Choosing the biaxial strain in the (010) plane at which VNiPt (Imm2) attains a required Fermi velocity

For VNiPt (Imm2), which biaxial strain in the (010) plane gives a Fermi velocity of 3.53 ×10⁵ m/s, within 0.04 ×10⁵ m/s? We answer this with calculations in VASP 6.6.1, using PBE. Calculations can be run only at the following settings: -3.6, -2.4, -1.2 and 0 %.

We begin at 0 %, which gives 3.46 ×10⁵ m/s.

With the first run already at an end of the range and its value too low, there was just one direction left to go. Moving that way to -2.4 % gave 3.81 ×10⁵ m/s.

The target lies between the results at -2.4 % and at 0 %, so the next run is at -1.2 %, between the two. It gives 3.65 ×10⁵ m/s.

Since -1.2 % and 0 % are adjacent settings whose results lie on opposite sides of 3.53 ×10⁵ m/s, and neither is close enough, no setting satisfies the tolerance. The best available is 0 %, which gives 3.46 ×10⁵ m/s. Linear interpolation suggests the target would lie at about -0.4 %.

For reference, the runs are gathered below in the sequence in which they were performed.

| strain (%) | mean Fermi velocity (×10⁵ m/s) |
|---|---|
| 0 | 3.46 |
| -2.4 | 3.81 |
| -1.2 | 3.65 |